Screening bismuth-doped crystals by change in volume per atom

We looked for a crystal among 12 bismuth-doped crystals whose change in volume per atom is 3.563 %, within 0.100 %, calculating one candidate at a time using r2SCAN in the unnamed plane-wave code.

Below, each candidate is listed with its distance to the site's neighbours as found in earlier calculations.

```
candidate    crystal structure                      defect  mean distance to neighbours (Å)
ZrHf2CN2                  P3m1  Bi-doped, cell of 24 atoms                             2.45
Te                      P3_221  Bi-doped, cell of 27 atoms                             2.99
TaWN2                     Pmm2  Bi-doped, cell of 24 atoms                             2.46
Ga2Se3                      Cc  Bi-doped, cell of 50 atoms                             2.71
CaTiGeO5                  C2/c  Bi-doped, cell of 32 atoms                             2.09
In2SbAs                   P3m1  Bi-doped, cell of 36 atoms                             2.86
SiS2                     I-42d  Bi-doped, cell of 48 atoms                             2.59
Cu2HgSnTe4               I-42m  Bi-doped, cell of 32 atoms                             3.04
ZnCuAgSnSe4                I-4  Bi-doped, cell of 32 atoms                             2.76
MnS                      I-4m2  Bi-doped, cell of 32 atoms                             2.75
WSiGe                     Amm2  Bi-doped, cell of 24 atoms                             2.82
Ge2Sn3                    R-3m  Bi-doped, cell of 30 atoms                             2.91
```

Among bismuth-doped crystals, a larger distance to the site's neighbours has mostly gone with a smaller change in volume per atom in earlier results, and the search uses this.

1. Starting with Bi-doped Cu2HgSnTe4, the calculated change in volume per atom is 2.295 %.
2. The result lies below the target. We therefore moved to a smaller distance to the site's neighbours and tried Bi-doped WSiGe (2.82 Å), which gives 3.548 %.

This crystal meets the target of 3.563 % and is the one we wanted. The search took two runs.